Search over strain along [11-20] under uniaxial stress for InSe (R3m). Goal: uniaxial stress 0.437 GPa ± 0.100 GPa. Each run uses PET-MAD-S 1.6+D3(BJ) in UPET. Runs are available only at -2, -1, +1 and +2 %.

Starting at -1 %, the calculation gives -0.687 GPa. The result so far is too low, and more stretching needs more tensile stress. This points to +1 %, which gives 0.498 GPa. This meets the target of 0.437 GPa within tolerance, so no further runs are needed. Exactly 0.437 GPa corresponds, by interpolation, to about +0.90 %.